# Finding the strain along [010] under uniaxial stress that gives CaGe2O5 (P-1) the wanted minimum direct gap

Which strain along [010] under uniaxial stress gives CaGe2O5 (P-1) a minimum direct gap of 2.952 eV, within 0.005 eV? Calculations with r2SCAN in the unnamed plane-wave code settle this. We relax the crystal structures with PBE before these calculations. Only -1.5, 0, +1.5 and +3 % are available as settings for the runs.

Our first run uses 0 % and returns 3.046 eV. The value is too high. With only one run we cannot tell the direction, so a second run at -1.5 % follows and gives 3.051 eV. Since that step goes the wrong way, we try +1.5 %, on the other side, which gives 3.007 eV. Since the last step helps but is too small, we go on to +3 % and obtain 2.951 eV. This lies within the tolerance, so the search stops here after four runs. An interpolation between the runs gives about +2.97 % for exactly 2.952 eV.